Question for this entry: which of the 13 crystals with the cubic perovskite structure reaches a lattice parameter a of 3.8260 Å (within 0.0700 Å)? Each candidate gets its own PBE calculation in VASP 6.6.1.

The mean atomic mass is already known for every candidate and is listed below.

```
candidate,mean atomic mass (u)
NbAgCl3,61.43
KRuP3,46.62
SrGeO3,41.65
YNbSe3,83.75
WGeCl3,72.56
NbVTe3,105.33
WSiB3,48.87
HfHCl3,57.17
ScSbTe3,109.90
NaAsTe3,96.14
KEuCu3,76.34
SrTiO3,36.70
NbAgC3,47.36
```

For crystals with the cubic perovskite structure, earlier results suggest that when the mean atomic mass is higher, the lattice parameter a is mostly larger as well. That guides my next pick. I started with NbAgC3 and got 3.9802 Å. Above target. Next candidate: SrGeO3, mean atomic mass 41.65 u, which is lower. It gives 3.8593 Å. Good enough: this crystal meets the target, and it took two runs.